### Screening crystals of two elements for a target Sommerfeld coefficient

The goal is a crystal with a Sommerfeld coefficient of 13.9 mJ/(K²·mol of atoms), within 0.1 mJ/(K²·mol of atoms), from a pool of 12 crystals of two elements. Calculations with PBEsol+DMFT, run in w2dynamics, check the candidates one by one. The atomic positions and cell shapes were taken from r2SCAN relaxations done beforehand. The calculations assume a paramagnet at 600 K. From earlier calculations, the quasiparticle mass enhancement of each candidate is already known:

| candidate | mass enhancement |
|---|---|
| VS (NiAs type) | 1.525 |
| CoMo (CsCl type) | 2.407 |
| Ta3Rh (Pm-3n) | 1.024 |
| NbN (rock salt) | 1.114 |
| Rh2Ir (Immm) | 1.119 |
| WMo (P4/nmm) | 1.052 |
| Mo2O3 (R-3c) | 1.138 |
| NbS (rock salt) | 1.205 |
| MoGe2 (P6_222) | 1.075 |
| Al2Ru (P4/mmm) | 1.076 |
| IrRu3 (P6_3/mmc) | 1.149 |
| CoSn (NiAs type) | 1.501 |

Among crystals of two elements, a larger quasiparticle mass enhancement has mostly gone with a larger Sommerfeld coefficient in earlier results, and the search uses this to pick candidates.

First up is VS, which gives 3.4 mJ/(K²·mol of atoms). Since the result is too low, the search turns to CoMo, whose quasiparticle mass enhancement is larger at 2.407. Its result is 14.0 mJ/(K²·mol of atoms). That is close enough to the target to end the search, after two runs, with this crystal.